## Screening crystals of space group R3m for a chosen density of states near the Fermi level

Aim: find which of 9 crystals of space group R3m reaches a density of states near the Fermi level of 0.67 states/eV per atom, give or take 0.02 states/eV per atom. Method vdW-DF-C09, program SIESTA, one crystal at a time. The geometries come from an earlier relaxation with PBE+D3(BJ).

I already have the mean atomic mass for each of them:

```
candidate,mean atomic mass (u)
GaAsTeSe2,86.04
AlGaTeSe2,76.45
VSbN2Cl2,45.27
NbTeS,84.19
MnAlGaSe4,66.79
ScBi3Te2Se,143.72
ZnSiCS,34.38
LaZrBr2,97.49
GaInTeSe2,94.02
```

My choice follows earlier results for crystals of space group R3m, in which a higher mean atomic mass mostly came with a higher density of states near the Fermi level. I begin with NbTeS and get 0.82 states/eV per atom. Too high. I switch to a lower mean atomic mass, choosing MnAlGaSe4 at 66.79 u: 0.24 states/eV per atom. Drawing a straight line through the last two points, I expect the target near a mean atomic mass of 79.69 u. I take AlGaTeSe2 (76.45 u) and get 0.24 states/eV per atom. Stopping the search. The rule I followed, together with the results so far, points to a mean atomic mass between 76.45 u and 84.19 u for the crystal I am after. I have no untried candidate in that window. Of everything I computed, NbTeS came closest, at 0.82 states/eV per atom.